**Screening crystals of space group R-3m that contain molybdenum for a wanted elastic constant C12**

This search covers 8 crystals of space group R-3m that contain molybdenum and looks for an elastic constant C12 of 155.32 GPa within 5.00 GPa, using SevenNet-0 as implemented in SevenNet 0.13.0 for one candidate after another.

For each candidate, the mean nearest-neighbour distance is known from earlier calculations and is given in the following table.

```
candidate  mean nearest-neighbour distance (Å)
CrMoC2                                    2.11
Nb2V3Mo                                   2.68
Zr3Mo2                                    2.79
Nb2Co3Mo                                  2.59
Nb2Fe3Mo                                  2.59
Nb2Mn3Mo                                  2.62
TiMoN2                                    2.09
V3Mo2                                     2.62
```

A useful guide for crystals of space group R-3m that contain molybdenum: in earlier results, a larger mean nearest-neighbour distance mostly came with a lower elastic constant C12. We choose candidates with this in mind. First up is CrMoC2, with a result of 276.97 GPa. That is too high, so next we take a crystal with a larger mean nearest-neighbour distance: Nb2Co3Mo, whose mean nearest-neighbour distance is 2.59 Å. It gives 180.16 GPa. From the two latest results, a straight line gives a mean nearest-neighbour distance of roughly 2.71 Å. Among those left, Nb2V3Mo is nearest with 2.68 Å, and its result is 164.23 GPa. The linear estimate says a mean nearest-neighbour distance of about 2.73 Å. We pick Zr3Mo2, whose mean nearest-neighbour distance of 2.79 Å is the closest available, and obtain 131.78 GPa. This search ended without a match. Going by the results so far and the rule that guided the search, the crystal we want should have a mean nearest-neighbour distance between 2.68 Å and 2.79 Å, but none of the candidates we have not yet tried falls in that range. The closest we came was Nb2V3Mo, at 164.23 GPa.